Let's find the pressure at which the density of Si2GeO6 (C222) hits 3.011 g/cm³, within 0.010 g/cm³. We use UPET with PET-OMat-S for each run. Keep in mind that runs are possible only at 0, 3, 6 and 9 GPa, and at no other setting.

The first run is at 0 GPa, and it gives 2.785 g/cm³.

The value so far is too low. We know that pressure raises the density, so the next setting should be on the side this points to. That is 6 GPa, and it gives 2.929 g/cm³.

A straight line through the last two runs reaches the target at about 9.4 GPa. The nearest setting we can use is 9 GPa, and it gives 3.004 g/cm³.

The answer is 9 GPa, with 3.004 g/cm³. That makes three runs altogether.